At what biaxial strain in the (001) plane does TiSi2 (Fddd) reach a mean nearest-neighbour distance of 2.557 Å, to within 0.001 Å? To find out, we run PBE calculations in CP2K at several settings. Calculations are possible at 0, +1.2, +2.4 and +3.6 %, and at no other settings.

To begin, we calculate at 0 %. The result is 2.544 Å. So far the value is too low, and stretching a crystal usually moves its atoms apart. That points to +1.2 % as the next setting, and it gives 2.548 Å.

The last two results, joined by a straight line, point to about +3.9 %. Running at the nearest available setting, +3.6 %, gives 2.557 Å. That is close enough to 2.557 Å, and the search ends after three runs.